We want the volume per atom of KCdSb (P4/nmm) to come to 31.62 Å³, within 0.06 Å³, and ask which biaxial strain in the (001) plane achieves this. The answer comes from WC calculations in SIESTA. Only the settings 0, +1, +2 and +3 % are open to calculation, and no values in between can be tried.

The first run, at +2 %, gives 31.99 Å³. So far the value is too high. Physics gives a clear hint here: stretching a crystal usually gives it more volume. Following that hint, we move to +1 % and obtain 31.61 Å³.

This meets the tolerance, and no further runs are needed. For exactly 31.62 Å³, interpolation between the runs suggests a setting of about +1.03 %.